## Screening of crystals that contain zinc by effective hole mass

Among 11 crystals that contain zinc, a crystal with an effective hole mass of 0.462 mₑ is sought, within a tolerance of 0.090 mₑ. Each candidate is calculated in turn, with PBEsol in VASP. The band gap of each candidate is known from earlier calculations and is listed below.

```
candidate            band gap (eV)
ZnCdGeSnO6 (R3)              1.456
ZnPb3Se2S2 (P3m1)            0.793
ZnCd3Se3S (Cm)               0.576
ZnCr2O4 (I4_1/amd)           1.222
Zn3SeS2 (Cm)                 1.677
Zn4PbSe5 (R3m)               0.609
CsZnAs (P-6m2)               0.342
Mg2Zn4Ga3InO12 (Pm)          0.863
Mg3Zn3SeO5 (R32)             0.831
ZnCd6S7 (Cm)                 1.086
ZnGe2O5 (P-1)                2.033
```

In earlier work on crystals that contain zinc, crystals with a larger band gap have mostly shown a larger effective hole mass. The next candidate is chosen with this in mind. For ZnCdGeSnO6, the first candidate, the calculation gave 2.433 mₑ. The result exceeds the target. The next candidate is therefore CsZnAs, whose band gap is smaller at 0.342 eV. Its result was 0.153 mₑ. A linear estimate from the last two results placed the target at a band gap of about 0.493 eV. The nearest candidate left was ZnCd3Se3S (0.576 eV), which gave 0.203 mₑ. The result falls short of the target. The next candidate is therefore ZnPb3Se2S2, whose band gap is larger at 0.793 eV. Its result was 0.563 mₑ. Too high. Following the rule of thumb, Zn4PbSe5 was chosen next for its smaller band gap of 0.609 eV, and it gave 0.421 mₑ. This identifies the crystal in question, and no further candidates were examined.